# The density of crystals of space group I-42m that contain oxygen: locating a crystal with a wanted value

Among 16 crystals of space group I-42m that contain oxygen, the one with a density of 6.367 g/cm³ is to be found, to within 0.100 g/cm³. The candidates are calculated one at a time in VASP with PBEsol. The following table lists the mean atomic mass of each candidate, which is already known.

```
candidate   mean atomic mass (u)
KLaSn2O6                   51.14
Ba6SiGeO10                 60.26
RbScTa2O6                  58.83
CaAg2SiO4                  43.49
ScAl2GaO6                  26.46
KZr2BiO6                   52.65
ZrTi3O8                    30.23
KAg2AsO4                   49.22
NaLaHf2O6                  61.49
KLi2AsO4                   23.99
BaNbAl2O6                  38.02
LaYFe2O6                   43.55
LaTiAl2O6                  33.67
BaCaZr2O6                  45.59
KScHf2O6                   53.70
KYHf2O6                    58.10
```

Among crystals of space group I-42m that contain oxygen, a higher mean atomic mass has mostly been found together with a higher density in earlier results. The search is guided by this rule. The calculation is first made for BaNbAl2O6, giving 6.004 g/cm³. A higher mean atomic mass should bring the value up, so CaAg2SiO4 is chosen, with 43.49 u. Its result is 5.468 g/cm³. For CaAg2SiO4, the result moved away from the target rather than towards it. It can be seen that mean atomic mass is not the only thing that matters. The search is therefore carried on. A higher mean atomic mass should bring the value up, so KLaSn2O6 is chosen, with 51.14 u. Its result is 6.413 g/cm³. Since the result is close enough to the target, 6.367 g/cm³, this crystal is taken as the answer.